# Which of the crystals that contain aluminium comes closest to the wanted Young's modulus

This page tracks a search through 9 crystals that contain aluminium for a Young's modulus of 158 GPa within 3 GPa, with each candidate calculated separately in UPET 0.3.1 at the PET-OMAD-S level.

Earlier calculations already give the formation energy of each candidate, as listed in the table below.

```json
[
  {"candidate": "Al3Sb2As", "structure": "Imm2", "formation energy (eV/atom)": -0.21},
  {"candidate": "Ta2Al3C4", "structure": "P6_3/mmc", "formation energy (eV/atom)": -0.32},
  {"candidate": "Al3AsPN", "structure": "Imm2", "formation energy (eV/atom)": -0.57},
  {"candidate": "Al2SbP", "structure": "P3m1", "formation energy (eV/atom)": -0.27},
  {"candidate": "TiTaAlW", "structure": "F-43m", "formation energy (eV/atom)": -0.09},
  {"candidate": "AlGaBiAs", "structure": "Pmm2", "formation energy (eV/atom)": -0.08},
  {"candidate": "Al2GaP3", "structure": "I-4m2", "formation energy (eV/atom)": -0.51},
  {"candidate": "LuYAl6", "structure": "P4/mmm", "formation energy (eV/atom)": -0.41},
  {"candidate": "Al2Ga2SbN3", "structure": "Pm", "formation energy (eV/atom)": -0.48}
]
```

The choice is guided by a pattern seen in earlier results for crystals that contain aluminium: a higher formation energy mostly comes with a lower Young's modulus. For Ta2Al3C4, the first candidate, the calculation yields 356 GPa. The target lies below this value. The next crystal should have a higher formation energy, and AlGaBiAs, at -0.08 eV/atom, is chosen. Its result is 65 GPa. A linear estimate based on the last two results points to a formation energy of about -0.16 eV/atom. Among the candidates still open, Al3Sb2As (-0.21 eV/atom) is nearest, giving 78 GPa. Below target. A candidate with a lower formation energy is taken: Al2SbP, formation energy = -0.27 eV/atom, giving 79 GPa. The search ends here without a match. Going by the results so far and the rule that guided the search, the crystal we are after should have a formation energy between -0.32 eV/atom and -0.27 eV/atom, but none of the candidates we have not yet tried falls in that range. The closest result came from Al2SbP, at 79 GPa.